This work finds, by PBE calculations with Quantum ESPRESSO, the strain along [001] under uniaxial stress for which the volume per atom of Ba2HfTiO6 (Amm2) equals 14.09 Å³ to within 0.02 Å³. We considered exclusively the values -2.4, -1.2, 0, +1.2 and +2.4 %.

Initially, at +2.4 %, the value is 14.50 Å³.
At this stage the result is too high. It is known that stretching a crystal usually gives it more volume. The search therefore moves to 0 %, which yields 14.29 Å³.
Following a straight line through the latest pair of runs points to roughly -2.3 %. The calculation at -2.4 % returns 14.08 Å³.
This lies within the tolerance of the target, so the search ends after three runs.